The aim here is to find which of 13 crystals that contain gallium has a mean nearest-neighbour distance of 2.2468 Å within 0.0300 Å, calculating the mean nearest-neighbour distance with r2SCAN in VASP for one candidate at a time. The following table gives the known mean atomic mass of each candidate.

```
candidate     structure  mean atomic mass (u)
Al2GaN3            Imm2                    28
ScGaGe         P6_3/mmc                    62
AlGaInAs3            Cm                    73
GaIn               Cmmm                    92
LiGaTe2           I-42d                    83
ScGa2N3            P3m1                    38
Mn3CrGa2           Amm2                    59
AlGa3InAs3P2         Cm                    64
CaGa2Se4            I-4                    71
YSc4Ga2N7            Cm                    36
Ga4Te5Se             P1                   100
Y3GaN4             P3m1                    49
NbGaCS              R3m                    52
```

For crystals that contain gallium, previous results indicate that the mean nearest-neighbour distance is mostly larger when the mean atomic mass is higher, and the search made use of this. YSc4Ga2N7 is taken first, and its mean nearest-neighbour distance comes to 2.1127 Å. To raise the value, the search moves to a higher mean atomic mass and takes Y3GaN4 (49 u), which gives 2.1517 Å. The two most recent results, joined by a straight line, point to a mean atomic mass near 81 u, and LiGaTe2, with 83 u the closest of those left, gives 2.6640 Å. From a straight line through the last two results, the target should lie at a mean atomic mass of about 55 u. Among the remaining crystals, NbGaCS, at 52 u, is closest and gives 2.2419 Å. This crystal meets the target within the tolerance and ends the search.